Goal: among 16 crystals of space group P-6m2, find one with a shear modulus of 102.6 GPa (tolerance 2.0 GPa). Each candidate is calculated separately in the unnamed code at the r2SCAN+rVV10 level.

Listed here: volume per atom for every candidate, taken from earlier calculations.

```
candidate   volume per atom (Å³)
ZrWTe2S2                  22.641
Ni2SeS                    14.050
ScAlGa2O6                 10.484
AlN                       11.851
WMoS4                     18.096
BN                         8.807
CrMoS4                    17.174
BP                        16.385
WMoO4                     11.269
ZrMoS4                    20.211
WMoTe2S2                  21.529
GaN                       13.140
W3MoS8                    18.111
W3MoO8                    11.300
RbPb2AsBr2                32.886
WMoSe4                    20.657
```

For crystals of space group P-6m2, earlier results link a larger volume per atom with a lower shear modulus in most cases. Candidates are picked with this in mind.

Starting with W3MoO8, the shear modulus comes out at 67.1 GPa. The result lies below the target. The next candidate therefore has a smaller volume per atom: BN, at 8.807 Å³, which gives 101.5 GPa. BN meets the target with 101.5 GPa, after two runs.